**Screening crystals that contain bromine for a given bulk modulus**

The aim is to find, among 12 crystals that contain bromine, one with a bulk modulus of 75.32 GPa, to within 2.00 GPa. Candidates are calculated one after another with MACE-MPA-0, using MACE 0.3.16. From previous calculations, the mean nearest-neighbour distances of the candidates are:

```
candidate     structure  mean nearest-neighbour distance (Å)
Tl3BrCl2          P-6m2                               3.3091
NaAuBrCl            R3m                               2.6474
SbBrO2           P4/mmm                               2.1488
Y2PBr2Cl         P4/mmm                               2.7996
SrCaBrCl3           R3m                               2.9600
NaSr2BrO6         Fm-3m                               2.0500
Ag3IBr2           P-3m1                               2.9643
Cs2Sr2Br3Cl3      P-4m2                               3.1538
Rb2TeBr6          Fm-3m                               3.0018
LiBr          rock salt                               2.7637
La2B4BrClO8          P1                               1.6805
Y2PBr3           P4/mmm                               2.8173
```

Earlier results for crystals that contain bromine show that those with a larger mean nearest-neighbour distance mostly have a lower bulk modulus. This guides the choice of the next candidate.

The search begins with Cs2Sr2Br3Cl3, whose bulk modulus is 19.33 GPa.

The value falls short, so the next choice is NaSr2BrO6, with a smaller mean nearest-neighbour distance of 2.0500 Å. It comes out at 92.45 GPa.

From the last two results, a straight line meets the target at a mean nearest-neighbour distance of roughly 2.3086 Å. Among those left, SbBrO2 is nearest with 2.1488 Å, and its result is 75.91 GPa.

That matches the target 75.32 GPa within the tolerance, and the search ends after three runs.